Target: a mean nearest-neighbour distance of 2.5748 Å for ScNiSb (half-Heusler), with a tolerance of 0.0030 Å. We vary the pressure and calculate each case with PET-OMat-S in UPET. The settings we can actually compute are 0, 2.5, 5, 7.5 and 10 GPa, and no others.

Run one, at 7.5 GPa: 2.5886 Å. The current value is too high, and pressure usually brings the atoms closer together. So the next run uses 10 GPa. The result is 2.5729 Å. This is close enough to 2.5748 Å, within the tolerance. The search ends after two runs.